Screening crystals of space group P3m1 by density

Here 14 crystals of space group P3m1 are searched for a density of 3.38 g/cm³, within 0.10 g/cm³, with one candidate at a time calculated by PBE+D3 in CP2K 2026.2.

The following table gives the known mean atomic mass of each candidate.

| candidate | mean atomic mass (u) |
|---|---|
| Zn2Hg2SeS3 | 88.4 |
| GaAlAs2 | 61.6 |
| Al2InSb3 | 89.0 |
| CaGaSnH | 57.4 |
| Ga3As2P | 65.0 |
| CaAlSiH | 24.0 |
| Sn2PbC3 | 80.1 |
| CdPbTe2 | 143.7 |
| BaGaGeH | 70.2 |
| AlGaSbP | 62.4 |
| AlB2AsP2 | 30.9 |
| ZnSnN2 | 53.0 |
| AlIn3As3P | 78.4 |
| ZnSiAsP | 49.8 |

Among crystals of space group P3m1, a higher mean atomic mass has mostly gone with a higher density in earlier results, and this guides the search.

The first candidate is ZnSiAsP, and its density comes out as 4.02 g/cm³.

With the result above the target, AlB2AsP2 is chosen for its lower mean atomic mass of 30.9 u. It gives 3.39 g/cm³.

The crystal thus meets the target within the tolerance, and the search ended.